### Search for the biaxial strain in the (0001) plane at which GaN (wurtzite) reaches a set mean nearest-neighbour distance

At which biaxial strain in the (0001) plane does the mean nearest-neighbour distance of GaN (wurtzite) come to 1.939 Å, within 0.001 Å? I settle this with PBEsol calculations in VASP 6.6.1. My calculations are restricted to the settings -0.5, 0, +0.5 and +1 %, so I cannot evaluate any value in between.

Run 1 is at 0 %. It gives 1.945 Å. So far the value is too high. It is known that stretching a crystal usually moves its atoms apart. I therefore choose -0.5 % as the next setting and obtain 1.939 Å. This is close enough to 1.939 Å, so no further run is needed.